## Which of the crystals of space group I-4 that contain selenium has the wanted Young's modulus

The aim is to find, among 10 crystals of space group I-4 that contain selenium, a crystal whose Young's modulus is 91.3 GPa, to within 2.0 GPa. Candidates are calculated one after the other using r2SCAN in VASP 6.6.1.

Here are the candidates together with their formation energy, as found in earlier calculations.

```
candidate    formation energy (eV/atom)
AlCd2CuSe4                      -0.7533
Al4SeC2S                        -0.6754
Ga4SiGeSe2                      -0.3294
Ga2CuAgSe4                      -0.5485
Al2CuAuSe4                      -0.6623
In4SeC2S                         0.0061
CaMgInAgSe4                     -1.1240
AlCuHg2Se4                      -0.5029
AlCdCuHgSe4                     -0.6280
Ga4Si2SeS                       -0.3204
```

In earlier results for crystals of space group I-4 that contain selenium, the ones with a higher formation energy mostly had a higher Young's modulus as well. This serves as a guide for the search.

Starting with AlCd2CuSe4, the calculation gives 57.9 GPa. That is too low, so the next candidate has a higher formation energy: AlCuHg2Se4, with -0.5029 eV/atom. It gives 55.8 GPa. AlCuHg2Se4 breaks the rule of thumb, moving away from the target. So the formation energy is only a rough guide, and the search goes on from here. To bring the value up, a crystal with a higher formation energy is needed. Ga4Si2SeS, with a formation energy of -0.3204 eV/atom, gives 98.9 GPa. A linear estimate based on the last two results gives a formation energy of about -0.3526 eV/atom. Since Ga4SiGeSe2 is nearest among those left, at -0.3294 eV/atom, it is calculated next and gives 91.6 GPa. This crystal is within the tolerance, and the search is complete.